At which share of Te replaced by Se does the volume per atom of Bi2Te3 (R-3m) come to 35.2 Å³, to within 0.3 Å³? This question is addressed through r2SCAN+D3(BJ) calculations carried out in the unnamed plane-wave code. The runs are restricted to 0, 16.7, 50, 83.3 and 100 %, and no other settings are available.

The initial run was made at 16.7 % and produced 34.0 Å³.

As the value is too low and the direction of the dependence is not yet known, a second run followed at 50 %, with the result 31.9 Å³.

The last step went in the wrong direction, so the next run was made on the other side, at 0 %. It gave 35.1 Å³.

The result is within the tolerance, so no further runs are required.